# Search over strain along [100] under uniaxial stress for a chosen minimum optical phonon frequency of ZrTiCN (P4/mmm)

This search determined the strain along [100] under uniaxial stress at which the minimum optical phonon frequency of ZrTiCN (P4/mmm) equalled 151 cm⁻¹ within 2 cm⁻¹, using SevenNet-0 in SevenNet. Only the settings -1.5, 0, +1.5 and +3 % were open to calculation.

A first calculation at 0 % yielded 165 cm⁻¹. With the result too high and no direction yet known, the next run was placed at -1.5 %. It gave 169 cm⁻¹. That step had been in the wrong direction, and the search turned to +1.5 %, where the result was 157 cm⁻¹. A straight line through the last two runs reached the target at about +3.0 %. The nearest available setting, +3 %, gave 148 cm⁻¹. The results for the neighbouring settings +1.5 % and +3 % lay on either side of 151 cm⁻¹, and both were outside the tolerance. The closest was 148 cm⁻¹, obtained with +3 %. Interpolating linearly between the two results gave about +2.5 % for the target.

Each of the runs described above appears in the table below, in the order in which it was made.

| strain (%) | min. optical phonon at Γ (cm⁻¹) |
|---|---|
| 0 | 165 |
| -1.5 | 169 |
| 1.5 | 157 |
| 3 | 148 |